The aim was to find the biaxial strain in the plane normal to [001] that brings the shortest interatomic distance of InAs (zinc blende) to 2.658 Å, within 0.001 Å. I calculated it with r2SCAN in the unnamed code. The answer has to come from runs at 0, +0.5, +1.5 and +2.5 %, as I cannot run at any other setting.

A first calculation at 0 % gives 2.646 Å.

The current value is too low. From physics, stretching a crystal usually moves its atoms apart. The next setting is therefore +1.5 %, and there the value is 2.658 Å.

That result lies close enough to the target of 2.658 Å, and the search stops after two runs.